The task: find the strain along [11-20] under uniaxial stress at which Nb3W2Mo (P3m1) has a density of 12.05 g/cm³, within 0.01 g/cm³. We use optB88-vdW in CP2K for each run. Keep the available settings in mind. They are -1.6, -0.8, 0, +0.8 and +1.6 %, and nothing in between.

At −1.6 %, the first run gives 12.12 g/cm³. The last value was too high. Since stretching a crystal usually lowers its density, the right move is toward 0 %. The result there is 12.07 g/cm³. A straight line through the last two runs reaches the target at about +0.64 %. The nearest available setting is +0.8 %. It gives 12.04 g/cm³. That is within the tolerance, so the search stops here.